The goal is a density of 5.8 g/cm³, within 0.1 g/cm³, for Al3Ag (Cu3Au type). The setting to adjust is the share of Ag replaced by Au, and each run uses EAM in LAMMPS 22 Jul 2025. The settings that can be run are 0, 25, 50, 75 and 100 %, and nothing in between.

At 25 %, the first run gives 5.2 g/cm³.
This is too low, and a single run does not show which way to go, so a second run is made at 75 %. It gives 6.3 g/cm³.
Drawing a straight line through the last two results gives an estimate of about 52 %. We run at 50 %, the nearest available setting, and get 5.8 g/cm³.
With this, the result is within the tolerance and we stop after three runs.